Search among films with (001) faces that contain iron by density of states near the Fermi level

A density of states near the Fermi level of 1.05 states/eV per atom, within 0.03 states/eV per atom, is the target for a search among 17 films with (001) faces that contain iron. Each candidate is calculated in turn with PBE in VASP 6.6.1.

Listed below is the mean nearest-neighbour distance of every candidate, as known from earlier calculations.

```
candidate,crystal structure,film,mean nearest-neighbour distance (Å)
Fe2NiPt3(001),P2/m,19.8 Å,2.6522
FeCo2Se4(001),C2/m,16.1 Å,2.3083
Fe2Co(001),Fmmm,18.1 Å,2.4372
FeWMo(001),–,"13 Å, W at the surface",2.5816
Fe2Ru(001),Fmmm,6.2 Å,2.5398
FeReMo(001),–,"13 Å, Re at the surface",2.5640
Fe2Co3(001),I4/mmm,21.2 Å,2.4202
Fe2CoRh(001),Cmcm,8.3 Å,2.4550
Fe4B3(001),C2/c,11.2 Å,1.9443
Ga2FeCo3As2(001),–,"9 Å, Fe at the surface",2.3639
FeCoRu(001),–,"12 Å, Ru at the surface",2.4508
LiFeO2(001),I4_1/amd,4.2 Å,2.0212
Mn2Fe3(001),–,"7 Å, Mn at the surface",2.4541
Fe2NiRu2(001),–,"7 Å, Ru at the surface",2.4624
MnFe2(001),Fmmm,18.1 Å,2.4225
Fe4Co(001),I4/mmm,14.3 Å,2.4497
FeNi(001),P2/m,6.2 Å,2.4817
```

A trend is known from earlier results for films with (001) faces that contain iron: a larger mean nearest-neighbour distance mostly goes with a higher density of states near the Fermi level. It is applied here to guide the choice.

The first candidate is FeReMo(001), with a calculated density of states near the Fermi level of 1.01 states/eV per atom. A larger mean nearest-neighbour distance is sought because the last value is too low. The candidate FeWMo(001) (2.5816 Å) is taken and gives 0.88 states/eV per atom. For FeWMo(001), the result departs from the target, against the expected tendency. This shows that more than the mean nearest-neighbour distance is involved. The search proceeds. As the last value lies below the target, Fe2NiPt3(001), with a larger mean nearest-neighbour distance of 2.6522 Å, follows. It yields 1.03 states/eV per atom. This is the crystal that was looked for. The search is concluded after three runs.